At which pressure does YB6 (Pm-3m) reach a lattice parameter a of 4.0377 Å, within 0.0030 Å? This is determined by calculations with PBEsol in GPAW. Calculations are available only at 0, 2.5, 5, 7.5 and 10 GPa.

The search starts at 0 GPa, which gives 4.0752 Å. The current value is too high. Since pressure usually shortens the lattice parameters, the next setting is 5 GPa, which gives 4.0389 Å. That lies within the tolerance, so no further runs are made.